A search over pressure for a chosen band gap of InAlSb2 (R3m)

The aim was to find the pressure at which the band gap of InAlSb2 (R3m) reached 0.190 eV, within 0.020 eV. This was done with PBE calculations in VASP. The calculations were restricted to the settings 0, 1, 2 and 4 GPa, and no other values were accessible.

Starting at 4 GPa, the first result was 0.668 eV. Since the first run was at the limit of the range and gave too high a value, every remaining candidate lay on one side of it. The following run used 2 GPa and returned 0.445 eV. A linear estimate from the last two runs put the target at about -0.3 GPa, so the next run was made at the nearest available setting, 0 GPa. It gave 0.184 eV. The search was therefore finished, having reached 0.190 eV within the tolerance.